We sought the biaxial strain in the (001) plane at which the density of EuAl3Ga (I-4m2) reached 5.068 g/cm³ to within 0.010 g/cm³, using PBEsol calculations in VASP. Runs were possible only at -2, -1, 0, +1 and +2 %.

Starting at 0 %, we obtained 4.953 g/cm³.

-1 % came next and gave 5.010 g/cm³. It was chosen because the value had been too low and stretching a crystal usually lowers its density.

Following a straight line through the previous two runs to about -2.0 %, we ran at the nearest setting, -2 %, and obtained 5.071 g/cm³.

That result lay close enough to the target of 5.068 g/cm³, so no further runs were made.